This section searches 13 crystals of space group P6_3mc that contain carbon for one with a band gap of 1.31 eV within 0.06 eV. Each candidate's band gap is calculated in turn with HSE06, using VASP 6.6.1. The crystal structures were relaxed beforehand with PBEsol, a different method from the one used for the values here. The mean atomic mass is already known for every candidate and is listed below.

```
candidate  mean atomic mass (u)
HfC                       95.25
TiSi2C3                   23.34
AlGaCO                    31.18
SiSnC2                    42.70
ScAlCO                    24.99
AlInCO                    42.45
AlTlCO                    64.84
TaGaC2                    68.67
NbGaC2                    46.66
Si4GeC3                   27.63
VAlC2                     25.49
HfSi2C3                   45.12
ZrSi2C3                   30.57
```

In earlier work on crystals of space group P6_3mc that contain carbon, those with a higher mean atomic mass were mostly found to have a smaller band gap. Candidates are picked with this in mind.

A first calculation, for ScAlCO, returns 2.25 eV. This is too high, so a crystal with a higher mean atomic mass comes next: NbGaC2, whose mean atomic mass is 46.66 u. It gives 0.72 eV. Drawing a straight line through the two latest results gives a mean atomic mass of about 38.30 u. AlInCO, with 42.45 u, is the nearest of those remaining and gives 1.32 eV. This is the crystal that was sought, and the search ends here.